## Searching crystals that contain gallium for a wanted band gap

We search 12 crystals that contain gallium for a band gap of 0.6 eV, within 0.1 eV. Each candidate needs its own calculation. These use HSEsol in the unnamed code. Structure relaxation was done separately, with LDA. Each candidate comes with a known mean atomic mass. Here are the values.

| candidate | structure | mean atomic mass (u) |
|---|---|---|
| GaAlAs2 | P-4m2 | 61.6 |
| GaAlAs2 | P3m1 | 61.6 |
| Sc3GaInN5 | R3m | 38.9 |
| GaAlAs2 | Cm | 61.6 |
| Ga2BSbP2 | P1 | 55.7 |
| Ga2O3 | R-3c | 37.5 |
| GaIn3Te4 | I-42m | 115.6 |
| GaIn3P4 | I-43m | 67.3 |
| Ga3InSb4 | R3m | 101.4 |
| Sc3Ga2N5 | R-3m | 34.4 |
| Ga4B2Sb5P | P1 | 78.4 |
| Ga2BP3 | Cc | 40.5 |

Among crystals that contain gallium, a higher mean atomic mass mostly goes with a smaller band gap. This is known from earlier results. It guides the choice of candidates.

We begin with Ga2BSbP2, which gives 0.9 eV. The last result is too high. We therefore try GaAlAs2 (P-4m2), whose mean atomic mass of 61.6 u is higher. This gives 1.9 eV. The result for GaAlAs2 (P-4m2) moved away from the target. This goes against the rule of thumb. So the mean atomic mass is not all that counts. We continue the search. We are above the target. Next is Ga4B2Sb5P, with a higher mean atomic mass of 78.4 u. Its result is 0.6 eV. This crystal meets the tolerance. The search ends after three runs.